Here is a search problem. For WN (WC type), at which biaxial strain in the (0001) plane does the Fermi velocity come to 6.733 ×10⁵ m/s within 0.010 ×10⁵ m/s? The runs use PBE in Quantum ESPRESSO 7.5. Keep in mind that results can be obtained for 0, +1, +2 and +3 % only, so those are the settings we can check.

Our first try is at 0 %, and it comes out at 6.974 ×10⁵ m/s.

We began at one end of the range and got a value above the target. The search can only continue in one direction now. Trying +2 % gives 6.860 ×10⁵ m/s.

That step helped but fell short. Going on to +3 % gives 6.732 ×10⁵ m/s.

This is within the tolerance, so the search ends here.